For TiNi2PtSi4 (Pm), the pressure is varied until the density reaches 8.040 g/cm³ within 0.030 g/cm³. All runs use LDA in VASP. The set of permitted settings is limited to 0, 5, 10 and 15 GPa.

At 0 GPa, the first run yields 7.380 g/cm³. It is known that pressure raises the density. As the value so far is too low, 5 GPa is the appropriate next setting. It yields 7.610 g/cm³. The last two runs define a straight line that meets the target at about 14.3 GPa. The nearest possible setting, 15 GPa, yields 8.036 g/cm³. The target of 8.040 g/cm³ is met within the tolerance after three runs.